## Finding the biaxial strain in the (001) plane that gives BaTiO3 (cubic perovskite) a chosen strain normal to the plane

For BaTiO3 (cubic perovskite), we need the biaxial strain in the (001) plane at which its strain normal to the plane comes to −0.827 % within 0.100 %. We find it with PET-OMat-S runs in UPET. Any run has to use one of -1.6, -0.8, +0.8 and +1.6 %.

First, at −1.6 %: 1.249 %. The value so far is too high. Since a crystal that is stretched in a plane usually gets thinner across it, the next run uses −0.8 %, which gives 0.608 %. From a straight line through the two latest results, the target should lie near +0.99 %. The closest setting, +0.8 %, gives −0.578 %. That moved toward the target without reaching it. Further on, +1.6 % gives −1.125 %. Since −0.827 % falls between the results for the neighbouring settings +0.8 % and +1.6 %, and neither is within the tolerance, the search stops here. The nearer result is that of +0.8 %, −0.578 %. A straight line between the two reaches the target at roughly +1.16 %.